Finding the pressure that gives ErGa3 (Cu3Au type) the wanted density of states near the Fermi level

The goal is a density of states near the Fermi level of 0.37 states/eV per atom for ErGa3 (Cu3Au type), within 0.01 states/eV per atom. We vary the pressure and calculate each setting with AM05+U in VASP. We can run the calculations only at 0, 5, 10 and 15 GPa.

At 0 GPa, the first calculation yields 0.48 states/eV per atom. We begin at the edge of the range and get a value that is too high. This leaves one direction open, so we continue with 10 GPa and obtain 0.39 states/eV per atom. Since the last step helps but is too small, we go on to 15 GPa and obtain 0.37 states/eV per atom. With this result inside the tolerance, the search is complete.